The question was at which biaxial strain in the (0001) plane the net spin moment per atom of Ti2TaCo8W (R3m) would reach 0.178 μB, within 0.005 μB. Calculations with PBE in GPAW 26.7.0 were used to answer it. No settings other than -1, 0, +1 and +2 % could be used for the runs.

The first run, at 0 %, gave 0.207 μB. The value was too high. Since one run alone did not indicate the direction, a second one followed at +1 %, giving 0.239 μB. A straight line through the last two runs reached the target at about -0.9 %. The nearest available setting was -1 %, which gave 0.181 μB. This result met the target of 0.178 μB within the tolerance, which ended the search after three runs.